Among 11 crystals of three elements, one with a formation energy of -0.90 eV/atom is sought. The tolerance is 0.10 eV/atom. Calculations use r2SCAN in VASP and cover one candidate per run.

Input data: the mean nearest-neighbour distance of each candidate, from earlier calculations.

| candidate | structure | mean nearest-neighbour distance (Å) |
|---|---|---|
| TaNbN2 | Pm | 2.0811 |
| Al2Cu5Rh | R-3m | 2.4638 |
| TiSiO4 | P2 | 1.6849 |
| Na4HgP2 | R-3m | 2.6848 |
| HfNbO4 | P-42_1m | 2.0430 |
| Si5Ge6Pb | Cm | 2.4170 |
| Mg5CdO6 | P4/mmm | 2.0781 |
| Al2TeSe2 | P1 | 2.4131 |
| ScSbO3 | R-3 | 2.0584 |
| TlPbBr3 | Pnma | 3.0979 |
| In2AsP | Imma | 2.7547 |

Guide for the search: earlier results for crystals of three elements. In these, the formation energy is mostly higher where the mean nearest-neighbour distance is larger.

First, TiSiO4 is tried. Its formation energy is -3.10 eV/atom.

The result falls short. The search moves to a larger mean nearest-neighbour distance. The candidate is Al2TeSe2, at 2.4131 Å. The result is -0.84 eV/atom.

Its value meets the target of -0.90 eV/atom within the tolerance. The search stops with this crystal.